### Locating a target volume per atom within crystals of space group I-4m2

Among 11 crystals of space group I-4m2, one with a volume per atom of 27.7 Å³, within 0.8 Å³, is sought. The volume per atom is calculated for one candidate at a time at the PBE level with VASP 6.6.1.

For every candidate, the mean atomic mass is already available and is listed below.

| candidate | mean atomic mass (u) |
|---|---|
| Ga5As3P2 | 63.5 |
| Ga2InAs3 | 79.8 |
| KSi3 | 30.8 |
| B5P | 14.2 |
| Al3BSb2 | 55.9 |
| In3SbAs2 | 102.7 |
| Ga2InP3 | 57.9 |
| Ga2InN3 | 49.4 |
| Al2BN3 | 17.8 |
| Be3Se2S | 36.2 |
| Al2Ga3Sb5 | 87.2 |

In previous results for crystals of space group I-4m2, the mean atomic mass and the volume per atom tend to rise together, so a higher mean atomic mass is taken to indicate a larger volume per atom when candidates are selected.

1. The search begins with Al2BN3, for which a volume per atom of 9.0 Å³ is calculated.
2. The value falls short of the target, so a candidate with a higher mean atomic mass is chosen. For Al2Ga3Sb5 (87.2 u), 30.1 Å³ is obtained.
3. A linear estimate from the last two results puts the target near a mean atomic mass of 79.3 u. The nearest remaining candidate, Ga2InAs3, with 79.8 u, yields 25.6 Å³.

The wanted crystal could not be located among the candidates examined. It is inferred from the results and the governing rule that its mean atomic mass lies between 79.8 u and 87.2 u, a range in which no untried candidate is found. Across the three runs performed, the closest value, 25.6 Å³, was computed for Ga2InAs3.